Among 14 crystals that contain aluminium, one with an effective hole mass of 0.648 mₑ (tolerance 0.100 mₑ) is sought. The effective hole mass is calculated candidate by candidate using PBEsol+D3(BJ) in GPAW 26.7.0. The geometries come from an earlier relaxation with PBEsol. Earlier calculations give the following minimum direct gap for the candidates:

```
candidate,structure,minimum direct gap (eV)
AlGa2InS6,R3,1.2
Al2InSb3,P3m1,0.7
Al2In2BAs5,Cm,0.3
AlGa3O6,Cm,2.7
Al2InAs2P,P3m1,0.9
AlP,zinc blende,3.2
AlCuCl4,P-42c,2.8
Al2BAs2P,P3m1,0.6
Al2InP3,P3m1,1.8
AlInAsP,Pmm2,1.0
Al2InAs3,P3m1,0.8
AlGa2As3,P3m1,0.7
AlGaIn2S6,P-6m2,0.4
GaAlN2,Cm,3.0
```

In earlier results for crystals that contain aluminium, those with a larger minimum direct gap have mostly had a larger effective hole mass. This trend, which holds for crystals that contain aluminium, is used to guide the choice. The first calculation, for AlGa2As3, gives an effective hole mass of 0.139 mₑ. The value is below the target. The next candidate has a larger minimum direct gap: AlGa2InS6, at 1.2 eV, which gives 0.602 mₑ. This is the crystal being sought, so the search ends here.